Targeting a given band gap within crystals of space group Cm

Among 11 crystals of space group Cm, we seek one whose band gap is 2.72 eV within 0.10 eV, calculating candidates one by one with PBEsol in GPAW.

The table below lists the formation energy of every candidate, taken from earlier calculations.

| candidate | formation energy (eV/atom) |
|---|---|
| ZrHfInTlO6 | -2.29 |
| Si4Ge2Pb3C5 | 0.51 |
| Ni7IrSi8 | -0.60 |
| BaSr2CdSiGe4 | -0.44 |
| Mg2ZnCdS4 | -1.07 |
| Sr3CdSiGe4 | -0.44 |
| Mn2WSiO7 | -2.00 |
| SrTaPbBiO6 | -2.09 |
| Mg2Zn3O5 | -1.93 |
| Mg2Al3InO8 | -2.65 |
| Si4Ge4SnPb3 | 0.22 |

Among crystals of space group Cm, a higher formation energy mostly goes with a smaller band gap, according to earlier results. The search uses this trend to pick the next candidate. Calculation starts with Ni7IrSi8, whose band gap comes out at 0.00 eV. The next candidate, Mg2Al3InO8, has a lower formation energy of -2.65 eV/atom, chosen because the last result was too low. Its result is 2.98 eV. From a linear estimate, the target should correspond to a formation energy of about -2.47 eV/atom. Next is ZrHfInTlO6, whose formation energy of -2.29 eV/atom is nearest to that, giving 2.68 eV. This is the crystal that matches 2.72 eV, found after three runs.